We want to find the biaxial strain in the (001) plane at which the mean nearest-neighbour distance of Si3Sn (P-4m2) reaches 2.4472 Å, within 0.0020 Å. To answer this, we run calculations with PBE in GPAW 26.7.0. We can only run the calculations at -1.6, -0.8, 0, +0.8 and +1.6 %.

The first run, at 0 %, gives 2.4552 Å. So far the result is too high. We know that stretching a crystal usually moves its atoms apart. This points to -1.6 %, which yields 2.4381 Å.

A straight line through the last two runs reaches the target at about -0.75 %. The nearest available setting is -0.8 %, which gives 2.4466 Å. This meets the target of 2.4472 Å within the tolerance, and the search finishes after three runs.

Here are all the runs described above, listed from first to last:

| strain (%) | mean nearest-neighbour distance (Å) |
|---|---|
| 0 | 2.4552 |
| -1.6 | 2.4381 |
| -0.8 | 2.4466 |